## Which of the crystals of space group P3m1 has the wanted minimum direct gap

Calculations in GPAW 26.7.0 with PBE give the minimum direct gap of one candidate at a time. The search covers 13 crystals of space group P3m1. The target is 0.246 eV, within 0.040 eV. Before these calculations, the crystal structures had been relaxed with another method, rev-vdW-DF2.

We already have the mean atomic mass for all candidates:

```json
[
  {"candidate": "WMoTe3S", "mean atomic mass (u)": 115.77},
  {"candidate": "Zr2SeS3", "mean atomic mass (u)": 59.60},
  {"candidate": "Mo2Te3Se", "mean atomic mass (u)": 108.95},
  {"candidate": "Pb2SbAsTe5", "mean atomic mass (u)": 138.79},
  {"candidate": "W3MoTe3Se5", "mean atomic mass (u)": 118.76},
  {"candidate": "Sn2SeS3", "mean atomic mass (u)": 68.76},
  {"candidate": "Zr3Se5S", "mean atomic mass (u)": 77.84},
  {"candidate": "W2Mo2TeSe7", "mean atomic mass (u)": 103.33},
  {"candidate": "WMo3Te6Se2", "mean atomic mass (u)": 116.27},
  {"candidate": "ScGeSb3Te7", "mean atomic mass (u)": 114.67},
  {"candidate": "Ge2SbAsTe5", "mean atomic mass (u)": 108.88},
  {"candidate": "ZnPbS2", "mean atomic mass (u)": 84.17},
  {"candidate": "W2Mo2Te7Se", "mean atomic mass (u)": 127.65}
]
```

Earlier results for crystals of space group P3m1 show a trend. Those with a higher mean atomic mass mostly have a smaller minimum direct gap. This guides the choice.

1. First up: ScGeSb3Te7, with a minimum direct gap of 0.449 eV.
2. The value is above the target. Next is W2Mo2Te7Se, with a higher mean atomic mass of 127.65 u. It gives 0.654 eV.
3. The result for W2Mo2Te7Se moved away from the target. The rule of thumb failed here. Mean atomic mass is not all that counts. The search goes on. Since the value lies above the target, the search picks Pb2SbAsTe5, whose mean atomic mass of 138.79 u is higher. It gives 0.255 eV.

The result matches 0.246 eV within the tolerance. The search among the crystals stops here.